### Matching a wanted band gap within a set of crystals of space group Cmcm that contain arsenic

Among 8 crystals of space group Cmcm that contain arsenic, one with a band gap of 1.420 eV, within 0.060 eV, is sought. Calculations with r2SCAN in GPAW 26.7.0 are run one candidate at a time. Before these calculations, the structures had been relaxed with PBE.

The following table lists the candidates with their mean atomic mass, known beforehand.

```
candidate  mean atomic mass (u)
Ti2As2O                   52.32
K2AgAs                    65.25
Na2AuAs                   79.47
K2CuAs                    54.17
Na2NiAs2                  50.90
K2PdAs2                   66.89
K2NiAs2                   57.35
Li2NiAs2                  44.48
```

Among crystals of space group Cmcm that contain arsenic, a higher mean atomic mass mostly goes with a larger band gap. This follows from earlier results and guides the search. Li2NiAs2 is the first candidate. It gives 0.000 eV. The value falls short of the target. K2AgAs, whose mean atomic mass is higher at 65.25 u, is calculated next. It gives 1.437 eV. K2AgAs meets the target with 1.437 eV. This took two runs.